Screening crystals that contain nitrogen for a given maximum zone-centre phonon frequency without LO shift

Among 10 crystals that contain nitrogen, I searched for one whose maximum zone-centre phonon frequency without LO shift equals 626 cm⁻¹ to within 20 cm⁻¹, using PBE calculations in VASP, one candidate at a time. Earlier calculations provide the mean nearest-neighbour distance for each candidate, as listed in the following table.

```json
[
  {"candidate": "Si5GeN8", "structure": "Pm", "mean nearest-neighbour distance (Å)": 1.7495},
  {"candidate": "YInN2", "structure": "P-4m2", "mean nearest-neighbour distance (Å)": 2.2293},
  {"candidate": "GePN3", "structure": "Amm2", "mean nearest-neighbour distance (Å)": 1.6941},
  {"candidate": "ZnGeN2", "structure": "P3m1", "mean nearest-neighbour distance (Å)": 1.8935},
  {"candidate": "Sc2AlIn2N5", "structure": "Imm2", "mean nearest-neighbour distance (Å)": 2.2056},
  {"candidate": "TaN", "structure": "wurtzite", "mean nearest-neighbour distance (Å)": 1.9795},
  {"candidate": "SrGeN2", "structure": "P4/nmm", "mean nearest-neighbour distance (Å)": 2.0652},
  {"candidate": "Al2Ga3InN6", "structure": "P-4m2", "mean nearest-neighbour distance (Å)": 1.9599},
  {"candidate": "Ta2WN3", "structure": "P-62m", "mean nearest-neighbour distance (Å)": 2.0657},
  {"candidate": "Zn3Si2GeN6", "structure": "P31m", "mean nearest-neighbour distance (Å)": 1.8122}
]
```

Among crystals that contain nitrogen, a larger mean nearest-neighbour distance has mostly gone with a lower maximum zone-centre phonon frequency without LO shift in earlier results, and I chose candidates accordingly.

Starting with Zn3Si2GeN6, I obtain 951 cm⁻¹. The value is above the target. Moving to a larger mean nearest-neighbour distance, I calculated Sc2AlIn2N5, whose mean nearest-neighbour distance is 2.2056 Å, and found 637 cm⁻¹. This crystal is therefore the one I was looking for.